**Volume per atom of NbWCN (P3m1) as a function of biaxial strain in the (0001) plane**

Using PBE in VASP, runs at several settings of the biaxial strain in the (0001) plane are made until the volume per atom of NbWCN (P3m1) lies within 0.02 Å³ of 11.21 Å³. The available settings are limited to 0, +0.75, +1.5 and +2.25 %.

The search begins at +0.75 %, with a result of 10.93 Å³. So far the value is too low. The next setting, +1.5 %, is chosen on the side indicated by the fact that stretching a crystal usually gives it more volume, and it gives 11.06 Å³. The last two runs, joined by a straight line, point to about +2.37 %. At +2.25 %, the nearest available setting, the result is 11.20 Å³. At +2.25 % the value is 11.20 Å³, which meets the target of 11.21 Å³. The search took three runs.